# Finding the pressure that gives TaS2 (CdI2 type) a target density

Here the goal is a density of 6.7 g/cm³ for TaS2 (CdI2 type), to within 0.1 g/cm³, by adjusting the pressure. I did the calculations with r2SCAN+rVV10 in the unnamed plane-wave code. The only settings I can do runs at are -1, 0, 1.8, 3, 4.2, 7, 9, 18, 30, 45, 50, 60, 75 and 100 GPa.

At 0 GPa the first calculation gives 7.0 g/cm³. The result so far is too high, and pressure raises the density. That points to -1 GPa, and the run there gave 6.7 g/cm³. That is within the tolerance, so I stopped there.